The share of Y replaced by Ni at which the density of YAl (CsCl type) reaches 6.020 g/cm³, within 0.100 g/cm³, is determined from calculations with r2SCAN in VASP. The set of settings for which runs are possible is limited to 0, 25, 50, 75 and 100 %.

Starting at 25 %, the calculation yields 4.257 g/cm³. The result falls short of the target. The direction of change cannot be inferred from one run alone, so a second run is made at 75 %. It gives 5.203 g/cm³. The change moved the result towards the target without reaching it, so the setting is advanced further to 100 %. This gives 6.072 g/cm³. The result therefore agrees with the target of 6.020 g/cm³ within the tolerance, so no further runs were made. In total, three runs were required.

The runs are summarized below in chronological order.

| share replaced (%) | density (g/cm³) |
|---|---|
| 25 | 4.257 |
| 75 | 5.203 |
| 100 | 6.072 |